## Selection from crystals that contain bismuth by bulk modulus

Which of 12 crystals that contain bismuth has a bulk modulus of 75.25 GPa, within 5.00 GPa? To answer this, the bulk modulus was calculated for one candidate at a time with MACE-MPA-0 in MACE. Earlier calculations provide the volume per atom of each candidate, as given in the table below.

| candidate | structure | volume per atom (Å³) |
|---|---|---|
| PtBi2 | I4/mmm | 25.835 |
| Ga2InBiO6 | P-3m1 | 12.874 |
| AlBiO3 | cubic perovskite | 11.032 |
| CuBiO2 | P4mm | 15.434 |
| SrBiSbO6 | P312 | 15.905 |
| Bi3SbPClO4 | Cm | 20.084 |
| Zr5Bi3Sb | P6_3/mcm | 23.363 |
| NaRu2BiO6 | P4/mmm | 12.374 |
| BiSb | rock salt | 32.522 |
| Zr2InBiTe2 | P-4m2 | 25.347 |
| AlNi3Bi | P-6m2 | 15.662 |
| CsLaBi | I4/mmm | 46.723 |

For crystals that contain bismuth, earlier results indicate that the bulk modulus is mostly lower where the volume per atom is larger. This relation was used to choose candidates.

To begin, PtBi2 is taken, giving a bulk modulus of 42.42 GPa. Since the value is below the target, the next choice is Bi3SbPClO4, whose volume per atom is smaller at 20.084 Å³. The result is 32.27 GPa. Against the expectation from the volume per atom, Bi3SbPClO4 moves the result away from the target, showing that other factors matter as well. Since the value is below the target, the next choice is NaRu2BiO6, whose volume per atom is smaller at 12.374 Å³. The result is 162.00 GPa. From a straight line through the two most recent results, the target corresponds to a volume per atom of roughly 17.530 Å³. The nearest remaining candidate, SrBiSbO6 (15.905 Å³), gives 77.39 GPa. This matches 75.25 GPa within the tolerance, and the search ends with this crystal.